### The shear modulus of crystals that contain lanthanum and a search for a target value

The task is to find, among 13 crystals that contain lanthanum, a crystal whose shear modulus is 14 GPa to within 2 GPa. I run PBEsol calculations in Quantum ESPRESSO for one candidate after another.

The following table lists the volume per atom for every candidate, as known from earlier calculations.

| candidate | volume per atom (Å³) |
|---|---|
| NaLi2LaSb2 (P-3m1) | 23.779 |
| LaPt2 (cubic Laves) | 19.344 |
| LaCl3 (P6_3/m) | 25.838 |
| KLaHf2O6 (P4/mmm) | 13.555 |
| La4Bi3Sb (Pm-3m) | 34.720 |
| La2O3 (R-3c) | 17.192 |
| LaI3 (P6_3/m) | 37.981 |
| LaAlInN3 (P3m1) | 12.789 |
| LaH2F (P6/mmm) | 17.160 |
| LaTl (CsCl type) | 30.154 |
| LaAlPbO4 (I4mm) | 12.796 |
| LaTeF (P4/nmm) | 22.721 |
| KLaO2 (R-3m) | 18.203 |

Earlier results for crystals that contain lanthanum show that those with a larger volume per atom mostly have a lower shear modulus. I use this to guide my choice. My first calculation is for KLaO2, and it gives 38 GPa. That is too high, so I turn to a crystal with a larger volume per atom: LaCl3, whose volume per atom is 25.838 Å³. It gives 19 GPa. Fitting a straight line through the two latest results, I estimate a volume per atom of about 27.847 Å³. No remaining crystal is closer than LaTl, with 30.154 Å³, which gives 16 GPa. That matches the target of 14 GPa, and I stop after three runs.